For ScAl3 (Cu3Au type), the pressure is sought at which the lattice parameter a amounts to 4.043 Å, with a tolerance of 0.008 Å. Calculations with PET-MAD-S 1.6 in UPET 0.3.1 serve to find it. The settings open to calculation are restricted to 0, 4, 8 and 12 GPa.

At 0 GPa, the first run yields 4.098 Å. The value obtained so far is too high. Since pressure usually shortens the lattice parameters, the next run is made at 8 GPa, which gives 3.988 Å.

If the last two runs are joined by a straight line, the target is reached at about 4.0 GPa. The nearest setting that can be used is 4 GPa, where the value is 4.041 Å. The search therefore ends at 4 GPa, whose value of 4.041 Å satisfies the target of 4.043 Å.